# Matching a set lattice parameter a for RbF (rock salt) by varying the share of F replaced by Br

At which share of F replaced by Br does the lattice parameter a of RbF (rock salt) come to 6.5457 Å, within 0.0500 Å? Calculations with PET-OMAD-S, run in UPET, are used to find out. Calculations are available only at 0, 25, 50, 75 and 100 %.

At 25 %, the first calculation gives 6.1125 Å. This is too low, and a single run does not show which way to move, so a second run is made at 0 %. It gives 5.6122 Å. The last two runs, joined by a straight line, reach the target at approximately 47 %. The next run is therefore at 50 %, which gives 6.4351 Å. The last step went the right way but not far enough, so the next run is at 75 %. It gives 6.6622 Å. Neither 50 % nor 75 % gives a result within the tolerance, although the target, 6.5457 Å, lies between them. The closer of the pair is 50 %, at 6.4351 Å. Interpolating linearly between them gives an estimate of about 62 %.